The task is to find the biaxial strain in the (001) plane that brings the strain normal to the plane of SiO2 (rutile) to 1.1 %, within 0.2 %. Calculations with PBE in Quantum ESPRESSO 7.5 answer it. At present the workflow accepts just the settings -3, -1.5, +1.5 and +3 %.

At −1.5 %, the first calculation yields 0.8 %.

The last run leaves the value too low. It is known that a crystal that is stretched in a plane usually gets thinner across it. Accordingly, the next run takes −3 %, giving 1.7 %. The search ends without a match. Settings −3 % and −1.5 % are neighbours and enclose 1.1 %, yet both miss the tolerance. Of the two, −1.5 % gives the closer value, 0.8 %, and a linear estimate places the target near −2.0 %.